The question is which biaxial strain in the (001) plane brings the band gap of PbSe (rock salt) to 0.55 eV, within 0.01 eV. It is answered with G0W0@LDA in ABINIT. Structure relaxation was done with r2SCAN prior to the calculations listed here. Values are available at -2, -1, 0, +1 and +2 %. Other settings have no entries.

The search begins at 0 %, with a result of 0.43 eV. This is below the target, and the direction is not yet known. The next run is at +2 % and gives 0.58 eV.

Since the target lies between the runs at 0 % and +2 %, we try +1 %. The result is 0.51 eV. The results for +1 % and +2 % lie on either side of 0.55 eV. No setting lies between them. Neither result is within the tolerance. The best one is +2 %, which gives 0.58 eV. A straight line gives about +1.6 % for the target.